**Determination of the strain along [0001] under uniaxial stress yielding a specified minimum optical phonon frequency for ScInN2 (R-3m)**

Calculations with optB88-vdW in SIESTA 5.4.2 were used to find the strain along [0001] under uniaxial stress at which ScInN2 (R-3m) attains a minimum optical phonon frequency of 138.2 cm⁻¹, within 1.0 cm⁻¹. No settings other than -4.5, -3, -1.5 and 0 % can be used in the calculations.

The calculation at 0 %, the first of the series, gave 130.9 cm⁻¹. With the first run placed at the end of the range and its value found to be too low, the settings on one side were excluded. The calculation at -1.5 % followed and gave 138.0 cm⁻¹. This lies within the tolerance, and the search was ended after two runs.